The band gap of crystals that contain magnesium and the search for a match

Among 9 crystals that contain magnesium, we look for one with a band gap of 1.870 eV, within 0.100 eV. The band gap is calculated for one candidate at a time with PBE+D3 in GPAW. These calculations start from structures that had already been relaxed, using LDA rather than the method applied here. Each candidate comes with a known mean atomic mass, as listed here.

| candidate | structure | mean atomic mass (u) |
|---|---|---|
| MgSiO3 | R-3 | 20.1 |
| Mg2PbPBr3 | P4/mmm | 75.2 |
| Mg2PbBiBr3 | P4/mmm | 100.6 |
| Mg2PbAsBr3 | P4/mmm | 81.5 |
| Mg3SeS2 | P-3m1 | 36.0 |
| MgZnSe2 | P6_3mc | 61.9 |
| Mg2PbSbBr3 | P4/mmm | 88.2 |
| MgSnO3 | R-3 | 38.2 |
| Mg2Cd2SeS3 | Pmm2 | 56.1 |

Earlier results for crystals that contain magnesium show that those with a higher mean atomic mass mostly have a smaller band gap. This trend guides the choice among the candidates. Starting with Mg2PbAsBr3, we find a band gap of 0.000 eV. Too low, so we move to a lower mean atomic mass. The choice is Mg2Cd2SeS3, whose mean atomic mass is 56.1 u, and its result is 1.802 eV. That result lies within the tolerance, which makes this crystal the one being sought. The search ends after two runs.